The question was at which strain along [110] under uniaxial stress the volume per atom of NaLiB2O4 (I-4) would be 8.059 Å³, with a tolerance of 0.005 Å³. It was answered by runs with PBE in VASP 6.6.1. Only the settings -3.6, -2.4, -1.2 and 0 % were open to calculation.

The run at 0 % came first and gave 8.121 Å³. -2.4 % was tried next and gave 8.056 Å³. It had been chosen because the value was too high and because stretching a crystal usually gives it more volume. With this value inside the tolerance, the search was complete after two runs.